**Li2Se (antifluorite): the pressure that gives a wanted minimum direct gap**

At which pressure does the minimum direct gap of Li2Se (antifluorite) reach 5.1 eV, within 0.1 eV? Calculations with HSE06@PBE in GPAW 26.7.0 answer this. Prior to these runs, each structure was relaxed with PBEsol. The possible settings are 0, 1.5, 3 and 6 GPa, and no others.

Starting at 0 GPa, we obtain 4.4 eV. With the first run at an extreme setting and its value too low, the search can only continue to one side. 3 GPa gives 4.8 eV. From a straight line through the last two runs, the estimate is 5.3 GPa. The run at 6 GPa, nearest to it, gives 5.1 eV. The result is within tolerance, which ends the search after three runs.